# Screening crystals of four elements by effective hole mass

There are 10 crystals of four elements to choose from, and the aim is an effective hole mass of 0.29 mₑ, within 0.05 mₑ. Each candidate's effective hole mass is computed separately at the PBE+D3 level in CP2K 2026.2. The table below lists the band gap of each candidate, taken from calculations carried out previously.

\begin{tabular}{lr}
\hline
candidate & band gap (eV) \\
\hline
Ga2InBiO6 (R-3) & 1.72 \\
Al3InSb2As2 (Pmm2) & 0.39 \\
SrCa2SnF8 (P4mm) & 3.75 \\
GaBSbAs (R3m) & 0.72 \\
Zn2Cd2Te3S (Cm) & 0.44 \\
Si2GeSnO8 (P2/m) & 2.03 \\
ZnCd3SeS3 (Amm2) & 1.04 \\
Al2GaAs2P (Cm) & 1.52 \\
CuCSN (R3m) & 2.11 \\
MgZn2Cd3O6 (Cm) & 0.33 \\
\hline
\end{tabular}

In earlier results for crystals of four elements, the band gaps and effective hole masses have mostly risen together, a larger band gap usually meaning a larger effective hole mass. The selection follows this pattern.

The first candidate is Al3InSb2As2, whose effective hole mass comes out at 0.12 mₑ. The next candidate, GaBSbAs, has a larger band gap, namely 0.72 eV, since the last result was too low. Its value is 0.14 mₑ. The value lies below the target, and ZnCd3SeS3, whose band gap of 1.04 eV is larger, is tried next. The result is 0.27 mₑ. As the value lies within the tolerance of the target, this crystal is the one sought, found after three runs.